## Finding the biaxial strain in the (0001) plane that gives TiCu (WC type) a wanted density of states near the Fermi level

Here we search for the biaxial strain in the (0001) plane that gives TiCu (WC type) a density of states near the Fermi level of 0.990 states/eV per atom, within 0.006 states/eV per atom, using r2SCAN in Quantum ESPRESSO 7.5. All structures had first been relaxed with a separate method, PBEsol. Only the settings -2.4, -1.6, -0.8 and 0 % are available for runs.

A first run at 0 % gives 1.030 states/eV per atom. The first result, taken at an end of the range, was too high. That leaves settings on one side only, so we go on with -1.6 %, which yields 0.948 states/eV per atom. A straight line through the last two runs reaches the target at about -0.78 %. The nearest available setting is -0.8 %, which gives 0.988 states/eV per atom. This meets the target within the tolerance, and the search ends.